# A target minimum direct gap among crystals that contain oxygen

Among 8 crystals that contain oxygen, we look for a minimum direct gap of 4.49 eV within 0.09 eV, computing each candidate with HSEsol in the unnamed code. The structures come from a prior relaxation with PBE. We start from the mean atomic mass, which is known for all candidates:

| candidate | structure | mean atomic mass (u) |
|---|---|---|
| LaTaO4 | P-4m2 | 63.98 |
| LuYAl2O6 | I-42m | 41.38 |
| SrSnB2O6 | R-3 | 32.39 |
| KSc2TaO6 | P4mm | 40.60 |
| SiGeO4 | P-42_1m | 27.45 |
| AlInCu2O4 | P-3m1 | 41.61 |
| AgBiO2 | P4mm | 87.21 |
| LiNO3 | R-3c | 13.79 |

Among crystals that contain oxygen, a higher mean atomic mass has mostly gone together with a smaller minimum direct gap in earlier results, and the search makes use of this.

For LaTaO4, the first candidate, we obtain a minimum direct gap of 4.12 eV. Too low. Next comes AlInCu2O4, with a lower mean atomic mass of 41.61 u. We obtain 3.10 eV. The result for AlInCu2O4 moves away from the target, against the rule of thumb. The mean atomic mass is not all that counts. We continue the search. To raise the result, we pick LiNO3, whose mean atomic mass is lower at 13.79 u. The calculation gives 5.38 eV. The last two results define a line that meets the target at a mean atomic mass of roughly 24.65 u. We choose SiGeO4, with 27.45 u, and get 4.55 eV. This crystal matches the target of 4.49 eV, and the search stops after four runs.